For NbInO4 (Cmmm), the biaxial strain in the (010) plane was sought at which the mean nearest-neighbour distance equalled 2.023 Å to within 0.002 Å. The mean nearest-neighbour distance was calculated with PBE using SIESTA 5.4.2. The calculations were restricted to 0, +1.2, +2.4 and +3.6 %, and no other settings were available.

The initial setting was +2.4 %, for which 2.053 Å was obtained. The current value was too high, and because stretching a crystal usually moves its atoms apart, the search turned to the side this implied. At +1.2 % the result was 2.038 Å. The last two results, joined by a straight line, pointed to roughly 0.0 %. Since 0 % was the nearest available setting, the run was made there, giving 2.023 Å. As this was within the tolerance, the search stopped at that point.

The runs were made in the order shown in the table below.

| strain (%) | mean nearest-neighbour distance (Å) |
|---|---|
| 2.4 | 2.053 |
| 1.2 | 2.038 |
| 0 | 2.023 |